### Screening of crystals of space group R-3m for a target volume per atom

One of 11 crystals of space group R-3m is to be identified whose volume per atom comes to 18.46 Å³, within 0.70 Å³. The candidates are calculated in turn with WC in SIESTA 5.4.2. The mean atomic mass of each candidate is already known and is listed in the following table.

```
candidate,mean atomic mass (u)
Sr2AsBr,83
Mg2Cu3Ag,58
Co3Ge2S2,55
KCu3O2,44
KPb3,165
InAgSe2,95
LuSF,75
Al2NiAg,55
MgGa2P2,45
Sc5Al2N7,27
Na4HgAs2,63
```

The selection relies on a trend found earlier for crystals of space group R-3m: a higher mean atomic mass mostly accompanies a larger volume per atom. Al2NiAg is calculated first and gives 14.31 Å³. The value lies below the target. Choosing a higher mean atomic mass, the next candidate is LuSF at 75 u, giving 18.00 Å³. This crystal is therefore the one sought, and the search ends.